The task is to find the strain along [001] under uniaxial stress at which the transverse strain of Ni3PdSi4 (Pm) reaches 0.66 %, within 0.07 %. PBEsol calculations in VASP provide the answer. We can run calculations only at -2, -1, +1 and +2 %.

We start at -1 % and obtain 0.33 %.

The current result is too low, and a crystal that is stretched in one direction usually shrinks across it. The search therefore tries -2 % next and obtains 0.68 %.

This lies within the tolerance around the target of 0.66 %, so the search stops after two runs.